The task is to find, among 14 crystals that contain hafnium, one whose formation energy is -0.79 eV/atom within 0.09 eV/atom. Candidates are calculated one by one with r2SCAN, using VASP. For every candidate the mean nearest-neighbour distance is already known from earlier calculations. The table below collects these values.

\begin{tabular}{lrr}
\hline
candidate & structure & mean nearest-neighbour distance (Å) \\
\hline
Zr3HfS8 & P-4m2 & 2.54 \\
Hf4Ta3C7 & C2/m & 2.26 \\
BaHfFe2O6 & R32 & 2.02 \\
NaLaHf2O6 & I-42m & 2.16 \\
Hf3Ti3N4 & R32 & 2.15 \\
ZrHfSiGeO8 & P-1 & 1.87 \\
HfGa2MoO8 & Cm & 1.87 \\
NaLaHfPbO6 & F-43m & 2.21 \\
ZrHf3Mo2N6 & R3 & 2.24 \\
HfPdSi & half-Heusler & 2.61 \\
HfSi3Ge2C2 & Cmm2 & 2.06 \\
HfTiSe4 & Imma & 2.59 \\
La2HfSe2N2 & P-6m2 & 2.53 \\
Zr2HfTi3N6 & Cm & 2.17 \\
\hline
\end{tabular}

Previous results for crystals that contain hafnium indicate that a larger mean nearest-neighbour distance mostly comes with a higher formation energy. Candidates are chosen with this in mind. Calculated first, HfGa2MoO8 has a formation energy of -2.48 eV/atom. With the last value too low, Hf4Ta3C7 is taken next, as its mean nearest-neighbour distance (2.26 Å) is larger. The calculation yields -1.03 eV/atom. This is too low, so a crystal with a larger mean nearest-neighbour distance comes next: La2HfSe2N2, with 2.53 Å. It gives -1.53 eV/atom. The result for La2HfSe2N2 moved away from the target, against the rule of thumb, so the mean nearest-neighbour distance is evidently not all that counts. The search therefore continues. Since the value falls short of the target, the search moves to HfPdSi, whose mean nearest-neighbour distance of 2.61 Å is larger. Its result is -0.80 eV/atom. Since this falls within the tolerance, the search is complete and this crystal is the answer.